We're searching for the thickness of a film with (001) faces that gives Ir (fcc) a work function of 5.836 eV, plus or minus 0.008 eV, by running PBEsol in the unnamed plane-wave code at several settings. We can only run the calculation at a fixed set of settings, namely 3.8, 7.7, 11.5 and 15.3 Å.

We start at 7.7 Å and get 5.694 eV. The result is too low. To find out which direction helps, we make a second run at 3.8 Å, which comes out at 5.831 eV. Since this is within the tolerance of the target value, there is no need for another run.